Which of 11 crystals of three elements has a minimum direct gap of 2.78 eV, within 0.09 eV? Candidates are calculated one by one, using r2SCANh in VASP. All structures were first relaxed at the PBE+D3(BJ) level. For guidance, the mean atomic mass of each candidate, already known, is tabulated below.

| candidate | mean atomic mass (u) |
|---|---|
| VAsO5 (P-1) | 29 |
| GaInTe2 (P-6m2) | 110 |
| Zn2SbI (P3m1) | 95 |
| In2TeSe (R3m) | 109 |
| CdHgCl4 (P-4m2) | 76 |
| CdHgBr4 (P-4m2) | 105 |
| Zn2AsI (P3m1) | 83 |
| Al2SeS (R3m) | 41 |
| AlBiO3 (P3m1) | 57 |
| Zn2PI (P3m1) | 72 |
| Ti2CO2 (I-4m2) | 28 |

Earlier results for crystals of three elements show that those with a higher mean atomic mass mostly have a smaller minimum direct gap. This guides the choice of candidates. The first calculation, for Al2SeS, yields 3.41 eV. Being too high, this points towards a higher mean atomic mass. The candidate AlBiO3, with a mean atomic mass of 57 u, gives 2.84 eV. This crystal fits the target, and the search stops here.